Among 9 crystals of three elements, one is sought whose effective electron mass equals 0.42 mₑ to within 0.03 mₑ. Candidates are calculated one by one with WC in FLEUR MaX-R8.1. The crystal structures were relaxed beforehand with HSE06.

Earlier calculations provide the following minimum direct gap for the candidates.

| candidate | structure | minimum direct gap (eV) |
|---|---|---|
| Rb2PtCl6 | Fm-3m | 1.98 |
| ScAlO3 | R-3c | 3.99 |
| AuIrS2 | R-3m | 1.33 |
| Cs2PtCl6 | Fm-3m | 2.12 |
| KGaO2 | R-3m | 3.37 |
| HgPbS2 | P-4m2 | 0.93 |
| ScInS2 | P6_3/mmc | 1.38 |
| SrMgO2 | P4/mmm | 1.97 |
| Ca2GeO4 | I4/mmm | 3.80 |

Among crystals of three elements, a larger minimum direct gap has mostly gone with a larger effective electron mass in earlier results. The choice of candidates follows this.

For the first candidate, Rb2PtCl6, the calculated effective electron mass is 0.83 mₑ. The value lies above the target. Next comes AuIrS2, which has a smaller minimum direct gap, namely 1.33 eV, and gives 0.38 mₑ. The last two results, taken on a straight line, point to a minimum direct gap near 1.39 eV. The next candidate is therefore ScInS2, at 1.38 eV, which gives 0.41 mₑ. This crystal fulfils the condition. The search ends after three runs.